Among 8 crystals that contain zinc, one with a maximum zone-centre phonon frequency without LO shift of 276.8 cm⁻¹ (tolerance 20.0 cm⁻¹) is sought. Each candidate is calculated in turn with PBEsol in VASP 6.6.1. Known volumes per atom of the candidates, from earlier calculations:

| candidate | volume per atom (Å³) |
|---|---|
| ZnCo2Sn (P4/mmm) | 12.970 |
| Zn2CdO3 (Imm2) | 13.143 |
| ZnAgP (half-Heusler) | 17.155 |
| Mg2ZnCdO4 (P4mm) | 10.597 |
| ZnWN2 (P6_3/mmc) | 9.785 |
| ZnHg2Te3 (C2) | 28.488 |
| MgZn2CdS4 (I-42m) | 21.328 |
| ZnBe3O4 (Pm) | 8.037 |

Among crystals that contain zinc, a larger volume per atom has mostly gone with a lower maximum zone-centre phonon frequency without LO shift in earlier results, and the choice follows this.

Start with ZnBe3O4: 871.5 cm⁻¹.

To come down, the search turns to a larger volume per atom: MgZn2CdS4 (volume per atom 21.328 Å³) yields 371.3 cm⁻¹.

The result is too high. ZnHg2Te3, with the larger volume per atom of 28.488 Å³, follows and gives 198.2 cm⁻¹.

No remaining candidate lies in the required volume per atom window of 21.328 Å³ to 28.488 Å³, which follows from the results and the rule that guided the search. The search therefore stops here, after three runs. Closest was ZnHg2Te3, at 198.2 cm⁻¹.